**The biaxial strain in the (0001) plane at which Hf2TiSe5S (P3m1) attains a prescribed band gap**

For Hf2TiSe5S (P3m1), the biaxial strain in the (0001) plane is sought at which the band gap equals 0.25 eV within a tolerance of 0.01 eV. The calculations use r2SCAN in VASP. The crystal structures had previously been relaxed with HSE06+D3. At settings other than 0, +0.5, +1 and +1.5 %, no runs could be done.

A first run is made at 0 %. It gives 0.19 eV.

Since the search began at an end of the range and the result there is too low, only one side of the range is left to examine. The calculation at +0.5 % gives 0.23 eV.

The last step went in the right direction but not far enough. The next run is at +1 %, further along, and gives 0.28 eV.

Between the adjacent settings +0.5 % and +1 % the result passes the target of 0.25 eV without either value lying within the tolerance. The nearest result is that of +0.5 %, 0.23 eV. Interpolating linearly, the target would be reached at about +0.70 %.